The target is a band gap of 1.12 eV, with a tolerance of 0.06 eV. There are 8 crystals that contain sodium to choose from. We calculate them one at a time, with PBE+D4 in the unnamed code. The next table shows one known value per candidate. It is the volume per atom, taken from earlier calculations.

```json
[
  {"candidate": "CsRbNa2H4O4 (Cm)", "volume per atom (Å³)": 17.7},
  {"candidate": "Na2Se (P6_3/mmc)", "volume per atom (Å³)": 22.7},
  {"candidate": "Na2S (P6_3/mmc)", "volume per atom (Å³)": 20.2},
  {"candidate": "CsNaH2O2 (Pm)", "volume per atom (Å³)": 19.0},
  {"candidate": "RbNaH2O2 (Pm)", "volume per atom (Å³)": 16.6},
  {"candidate": "Na2O (P6_3/mmc)", "volume per atom (Å³)": 13.4},
  {"candidate": "NaCuH2O2 (C2)", "volume per atom (Å³)": 11.4},
  {"candidate": "Na2Te (P6_3/mmc)", "volume per atom (Å³)": 27.3}
]
```

The volume per atom is a good guide here. For crystals that contain sodium, earlier results show that a larger volume per atom mostly means a smaller band gap. We choose candidates with this in mind. Let us begin with CsRbNa2H4O4. Its band gap is 2.44 eV. The value lies above the target. The next candidate should have a larger volume per atom. Na2Te has 27.3 Å³, and it gives 1.02 eV. The target is higher than this. We move to a crystal with a smaller volume per atom. That is Na2Se, at 22.7 Å³. The result is 1.14 eV. So this crystal matches the target of 1.12 eV. We can stop the search now.